The aim is to find a crystal among 8 crystals of space group P4/mmm that contain ruthenium whose density of states near the Fermi level is 0.812 states/eV per atom, accurate to 0.030 states/eV per atom. Candidates are run one at a time with LDA (VWN) in FLEUR. For the structures, we used geometries relaxed with r2SCAN. The following table lists the candidates together with their mean atomic mass, known beforehand.

| candidate | mean atomic mass (u) |
|---|---|
| PtRu | 148.07 |
| SrCaRu2O6 | 42.58 |
| TiAlRu2 | 69.25 |
| NiRu | 79.88 |
| TaRuPb2O6 | 79.24 |
| TiNbRu2 | 85.73 |
| TiTaRu2 | 107.74 |
| KScRu2O6 | 38.22 |

For crystals of space group P4/mmm that contain ruthenium, previous results suggest that the density of states near the Fermi level is usually higher when the mean atomic mass is higher. This steers the search. The first candidate is KScRu2O6, and its density of states near the Fermi level comes out as 0.552 states/eV per atom. The value falls short of the target, which points to a higher mean atomic mass. The next candidate is TiAlRu2, with 69.25 u, giving 0.633 states/eV per atom. The last two results, taken on a straight line, reach the target at a mean atomic mass of approximately 137.82 u. The candidate closest to this value is PtRu (148.07 u), for which the result is 1.383 states/eV per atom. From a straight line through the last two results, the mean atomic mass we want is about 88.06 u. The nearest remaining candidate is TiNbRu2 (85.73 u), giving 0.805 states/eV per atom. That makes this the crystal we were after, and the search is complete.